Finding the number of layers that gives WSe2 (R3m) a chosen band gap

What number of layers gives WSe2 (R3m) a band gap of 1.01 eV, within 0.03 eV? rev-vdW-DF2 calculations in VASP 6.6.1 provide the answer. The choice is limited to 1, 2, 3 and 5 layers, since runs are possible only there.

The first run, at 3 layers, gives 1.17 eV.

This is too high, and one run does not show which way to go, so a second run follows at 5 layers. It gives 1.02 eV. This is within the tolerance, so the search ends after two runs.